The task is to identify, among 14 crystals that contain aluminium, one with a transverse speed of sound of 2.544 km/s within 0.090 km/s. Calculations with optB88-vdW in CP2K are carried out for one candidate at a time. For each candidate, the mean nearest-neighbour distance has been determined in earlier calculations. These values are as follows.

```
candidate     structure  mean nearest-neighbour distance (Å)
LiAlS2             R-3m                                2.481
AlIn2Sb2As        I-4m2                                2.713
Al2PN              P3m1                                2.036
Al2SbAs             R3m                                2.543
Al3GaSb3P           R3m                                2.544
AlInAsP            P3m1                                2.504
AlAg3        Cu3Au type                                2.910
GaAlSb2           P-4m2                                2.698
Al2Ga2Sb3P         Cmm2                                2.545
AlGaSbP            Pmm2                                2.496
AlRu          CsCl type                                2.602
AlAs        zinc blende                                2.481
AlInSbAs           P3m1                                2.593
GaAlP2            P-4m2                                2.381
```

For crystals that contain aluminium, a larger mean nearest-neighbour distance has mostly been accompanied by a lower transverse speed of sound in earlier results. This relation is used to direct the search. The first candidate is Al2PN, whose transverse speed of sound comes out as 4.872 km/s. The last result is too high, so a crystal with a larger mean nearest-neighbour distance was taken next: Al3GaSb3P, with a mean nearest-neighbour distance of 2.544 Å. It gave 2.836 km/s. The last two results, taken on a straight line, point to a mean nearest-neighbour distance of approximately 2.617 Å. This is best matched among the remaining crystals by AlRu, with 2.602 Å. The result was 3.625 km/s. For AlRu, the rule of thumb did not hold: the result moved away from the target. Evidently more than the mean nearest-neighbour distance is involved, and the search proceeds. Because the result is too high, a candidate with a larger mean nearest-neighbour distance followed, namely AlAg3 with 2.910 Å. The calculated value is 1.736 km/s. A linear estimate from the last two results suggests a mean nearest-neighbour distance of roughly 2.778 Å. The closest remaining candidate is AlIn2Sb2As, with 2.713 Å, whose calculation yielded 2.151 km/s. Since the value falls short of the target, the next candidate was chosen with a smaller mean nearest-neighbour distance. This is GaAlSb2, at 2.698 Å, and the result was 2.502 km/s. The result matches the target of 2.544 km/s, so this is the crystal that was looked for.